Finding the pressure that gives La4Y2O9 (C2/m) the wanted effective electron mass

We're searching for the pressure that gives La4Y2O9 (C2/m) an effective electron mass of 1.16 mₑ, plus or minus 0.01 mₑ, by running PBEsol in Quantum ESPRESSO at several settings. The set of possible runs is limited to 0, 5, 10 and 15 GPa.

The first run, at 0 GPa, gives 1.20 mₑ. So the opening run was at the edge of the range, and it gave too high a value. There is no room to go further out, which means every remaining candidate is on one side. We take 5 GPa next and get 1.16 mₑ. So the result falls within the tolerance, and the search is finished after two runs.